**Finding the pressure that gives Na3VAs2Cl2 (Fmm2) the wanted effective hole mass**

For Na3VAs2Cl2 (Fmm2), we search for the pressure that gives an effective hole mass of 0.38 mₑ within 0.01 mₑ, calculating each setting with PBE in GPAW. Keep in mind that calculations are available only at 0, 0.5, 1 and 2 GPa, so the answer has to be one of these settings.

The first run, at 0 GPa, gives 0.91 mₑ. Result of the first run, at an extreme setting: too high. Settings on one side are therefore excluded, and 1 GPa is run next. It gives 0.41 mₑ.

Not far enough yet. A run further along, at 2 GPa, yields 0.38 mₑ. That is within the tolerance, which ends the search after three runs.

To close, the table shows all runs in the order in which they were made.

\begin{tabular}{lr}
\hline
pressure (GPa) & hole mass (mₑ) \\
\hline
0 & 0.91 \\
1 & 0.41 \\
2 & 0.38 \\
\hline
\end{tabular}